We ask what pressure brings the band gap of TiSnO3 (Amm2) to 1.185 eV, allowing a deviation of 0.020 eV. The answer is sought through calculations with PBE in SIESTA. At our disposal are runs at the settings 0, 2.5, 5 and 10 GPa and at no others, and it is within this set that the answer has to be found.

The first run, at 5 GPa, gives 1.326 eV. The result exceeds the target. With only one run it is not yet known which way the setting should change, so a second run follows at 2.5 GPa, and it yields 1.441 eV.

Drawing a straight line through the last two points, one expects the target near 8.1 GPa. The run at 10 GPa, the nearest setting to this, yields 1.181 eV. The value is within the tolerance, so the search stops at this point.